Calculations with SevenNet-0, performed in SevenNet, are used to determine the share of In replaced by Sc at which InN (zinc blende) attains a maximum zone-centre vibration frequency of 532.7 cm⁻¹, within 6.0 cm⁻¹. Calculations can be carried out only at the following settings: 0, 25, 50, 75 and 100 %.

A first calculation at 25 % gives a value of 582.4 cm⁻¹.

Since the value is too high and its dependence on the setting is not yet known, a further run is made at 50 %. It gives 601.6 cm⁻¹.

The direction of the last step was wrong. A run at 0 %, on the opposite side, yields 533.2 cm⁻¹.

This result lies within the tolerance, and the search ended.